Determination of the pressure at which Al4Te2SeS (P3m1) reaches a specified volume per atom

This entry records the search for the pressure at which the volume per atom of Al4Te2SeS (P3m1) reaches 26.1 Å³, within 0.1 Å³. Each run is a PBE+D3(BJ) calculation performed in CP2K 2026.2. Calculations are available only at the following settings: 0, 0.5, 1 and 2 GPa.

The search begins at 1 GPa, where the result is 25.7 Å³.

So far the result is too low. It is known that pressure lowers the volume per atom. The search therefore moves to 0 GPa, which yields 26.5 Å³.

A straight line through the last two runs reaches the target at about 0.50 GPa. The nearest available setting is 0.5 GPa, which gives 26.1 Å³.

With this result inside the tolerance, the search is complete after three runs.